The question is at which pressure the density of states near the Fermi level of NiSb (NiAs type) reaches 0.400 states/eV per atom, within 0.005 states/eV per atom. I answered it with LDA calculations in SIESTA 5.4.2. We can only run at 0, 5, 10, 15 and 20 GPa, which means the closest match among those is the best we can report.

The first run, at 0 GPa, gives 0.508 states/eV per atom. That first value was too high, and because it came from the setting at the edge of the range, there's just one direction left to try. 10 GPa came next and gave 0.449 states/eV per atom. Drawing a straight line through the last two results puts the target at roughly 18.3 GPa. The closest available setting, 20 GPa, gives 0.402 states/eV per atom. That meets the target: 20 GPa gives 0.402 states/eV per atom, against 0.400 states/eV per atom, after three runs.